The aim is to find, among 12 crystals that contain lithium, one whose volume per atom comes to 24.1 Å³, within 0.5 Å³. I ran PBE in VASP 6.6.1 for one candidate at a time.

Each candidate is listed below with its mean atomic mass, known in advance.

| candidate | mean atomic mass (u) |
|---|---|
| NaLi3TiSe4 (P-43m) | 45 |
| Li2MnZnO4 (P-6m2) | 25 |
| Li2Fe3B2 (Pbam) | 29 |
| CaLiAlF6 (P-31c) | 21 |
| LiLu4Co (F-43m) | 128 |
| Ca3Li8Co4 (Fm-3m) | 27 |
| SrLi2SnS4 (I-42m) | 44 |
| Li2CN2 (I4/mmm) | 11 |
| NaLiZr4O8 (F-43m) | 37 |
| LiInO (P4_222) | 46 |
| LiAuPdO2 (Imm2) | 68 |
| LiCu (CsCl type) | 35 |

Earlier results show that, among crystals that contain lithium, a higher mean atomic mass mostly goes with a larger volume per atom. This guided which candidate I tried next.

The first candidate was LiCu. Its volume per atom came out as 12.9 Å³. That is too low, so I moved to a crystal with a higher mean atomic mass: LiAuPdO2, at 68 u. It gave 13.0 Å³. The value lies below the target, so I went on to LiLu4Co, whose mean atomic mass is higher (128 u). It gave 23.8 Å³. LiLu4Co gives 23.8 Å³, close enough to 24.1 Å³. In total I needed three runs.